Among 17 films that contain indium, one is sought whose surface energy is 0.77 J/m², within 0.05 J/m². Each candidate is calculated in turn, using PBEsol in the unnamed plane-wave code. The following table collects known values. It lists the mean nearest-neighbour distance of each candidate, as found in earlier calculations.

| candidate | crystal structure | film | mean nearest-neighbour distance (Å) |
|---|---|---|---|
| AlGaIn2P4(010) | Cm | 4.0 Å | 2.348 |
| AlGa4InAs6(010) | Cm | 12.2 Å | 2.451 |
| AlGaIn3P5(010) | Cm | 8.1 Å | 2.401 |
| In3BiS6(010) | P2_1/m | 5.8 Å | 2.450 |
| InCuO2(11-20) | R-3m | 8.3 Å | 1.891 |
| AlGaIn2Sb4(11-20) | P3m1 | 11.2 Å | 2.701 |
| AlInAs2(11-20) | R3m | 10.4 Å | 2.488 |
| GaInP2(110) | Pmn2_1 | 3.6 Å | 2.316 |
| GaInS3(11-20) | R3c | 12.7 Å | 2.294 |
| InN(110) | rock salt | 6.6 Å | 2.211 |
| ScAlIn2N4(010) | Cm | 8.5 Å | 1.968 |
| AlInCu2O4(10-10) | P-3m1 | 10.6 Å | 1.878 |
| MnInCu4(10-10) | P6_3mc | 4.2 Å | 2.489 |
| InTlBi2(100) | Pmma | 4.8 Å | 3.229 |
| In6SbAs3P2(10-10) | P31m | 12.9 Å | 2.579 |
| GaInN2(010) | Cm | 6.7 Å | 1.945 |
| YSc2In2N5(100) | C2/m | 4.7 Å | 2.122 |

Among films that contain indium, the mean nearest-neighbour distance and the surface energy mostly move in opposite directions. So a larger mean nearest-neighbour distance points to a lower surface energy. This guides the next choice.

The first candidate is GaInN2(010). Its surface energy comes out as 1.50 J/m². The value is too high. So the search moves to a larger mean nearest-neighbour distance. The next candidate is AlGaIn3P5(010) (2.401 Å), which gives 0.76 J/m². That matches the target. No further crystal needs to be checked.